The biaxial strain in the (001) plane at which the minimum direct gap of KNa2Sb (Heusler) reaches 0.67 eV, within 0.01 eV, was sought by calculations at the PBEsol level with VASP. For this search, computations are limited to the settings -1.6, -0.8, 0, +0.8 and +1.6 %.

A first calculation was made at 0 %, yielding 0.77 eV. With the value above the target and only one run available, a second point was required. At −0.8 %, 0.80 eV was obtained. As the last step was in the wrong direction, +0.8 %, on the other side, was tried next. The result was 0.72 eV. Drawing a straight line through the last two points yields about +1.80 % for the target. The next run was therefore performed at +1.6 %, giving 0.66 eV. This lies within the tolerance, and the search is ended.